## Using the biaxial strain in the (0001) plane to bring the mean nearest-neighbour distance of Mg2ZnO3 (P-3m1) to a chosen value

The question was at which biaxial strain in the (0001) plane the mean nearest-neighbour distance of Mg2ZnO3 (P-3m1) would reach 2.1084 Å, within 0.0020 Å, and we answered it with LDA calculations in VASP. Only the settings -1.2, 0, +1.2 and +2.4 % are admissible for the calculations.

We started at -1.2 % and got 2.0700 Å.

At this point the value was too low. We knew that stretching a crystal usually moves its atoms apart, so we moved to 0 %, which gave 2.0826 Å.

Joining the last two results with a straight line pointed to about +2.5 % for the target. The run at +2.4 %, the nearest available setting, gave 2.1081 Å.

That fell inside the tolerance, and we were done after three runs.